**Finding a crystal with a set density among crystals of space group Cm that contain nitrogen**

Which of 11 crystals of space group Cm that contain nitrogen reaches a density of 4.8 g/cm³? A deviation of up to 0.3 g/cm³ is accepted. The candidates are calculated one after the other, using PET-OMat-S in UPET.

For each candidate, the mean atomic mass is already known. It is given below.

```json
[
  {"candidate": "NbW2CN2", "mean atomic mass (u)": 83.44},
  {"candidate": "Sc3GaN4", "mean atomic mass (u)": 32.58},
  {"candidate": "Al3Ga3Bi2N4", "mean atomic mass (u)": 63.68},
  {"candidate": "Sc2AlIn2BN6", "mean atomic mass (u)": 36.78},
  {"candidate": "B5P4N", "mean atomic mass (u)": 19.20},
  {"candidate": "WMoN2", "mean atomic mass (u)": 76.95},
  {"candidate": "YSc3AlInN6", "mean atomic mass (u)": 37.47},
  {"candidate": "Hf2TaNb2CN4", "mean atomic mass (u)": 79.18},
  {"candidate": "W3Mo5N8", "mean atomic mass (u)": 71.46},
  {"candidate": "Ga2B3P2N3", "mean atomic mass (u)": 27.58},
  {"candidate": "Sc3AlGaN5", "mean atomic mass (u)": 30.16}
]
```

Among crystals of space group Cm that contain nitrogen, a higher mean atomic mass mostly goes with a higher density. Earlier results show this. The search uses it as a guide.

First, WMoN2 is tried. Its density is 12.6 g/cm³. The last result is too high. A crystal with a lower mean atomic mass is next. This is Ga2B3P2N3, with a mean atomic mass of 27.58 u. It gives 4.4 g/cm³. A linear estimate from the last two results gives a mean atomic mass of about 29.99 u. The closest remaining candidate is Sc3AlGaN5, with 30.16 u. Its result is 4.7 g/cm³. This crystal matches the target of 4.8 g/cm³. The search is complete after three runs.